# Thickness of a film with (100) faces needed to reach a target minimum direct gap for GaAlN2 (P-4m2)

Sought here is the thickness of a film with (100) faces that gives GaAlN2 (P-4m2) a minimum direct gap of 2.17 eV within 0.03 eV. The values come from PBE in VASP 6.6.1. All crystal structures had been relaxed with r2SCAN before these calculations. At settings other than 4.7, 7.9, 11 and 14.1 Å, no runs can be done.

A first calculation at 11 Å returns 2.25 eV. That is too high, and one run does not show which way to go, so a second run follows at 14.1 Å. It gives 2.29 eV. That step went the wrong way, so 7.9 Å, on the other side, is next. It gives 2.17 eV. The target of 2.17 eV is met within the tolerance, and the search is complete after three runs.